Finding the pressure at which HfSnS4 (P-4m2) reaches a target mean nearest-neighbour distance

Using VASP 6.6.1 with PBEsol, we search for the pressure that gives HfSnS4 (P-4m2) a mean nearest-neighbour distance of 2.4814 Å, accepting any result within 0.0010 Å of this value. Runs are available at 0, 1.5, 3 and 6 GPa and at no other setting.

The first run, at 0 GPa, gives 2.4971 Å. As the current result is too high and pressure usually brings the atoms closer together, the search continues on the side this indicates, with 3 GPa. That run gives 2.4817 Å. That is close enough to the target, so the search stops at this point, having taken two runs.